It is asked at which strain along [001] under uniaxial stress the minimum direct gap of B3AsO6 (C2) reaches 4.973 eV, within 0.010 eV. The question is answered by calculations with LDA in VASP. The settings open to calculation are restricted to 0, +1, +2 and +3 %.

A first calculation is made at 0 %, giving 5.024 eV. The first run was made at the outermost setting available, and the value it gave lies above the target. Only settings on one side therefore remain, and the next run is made at +1 %, which gives 4.969 eV. The tolerance is thereby met, and no further runs are needed.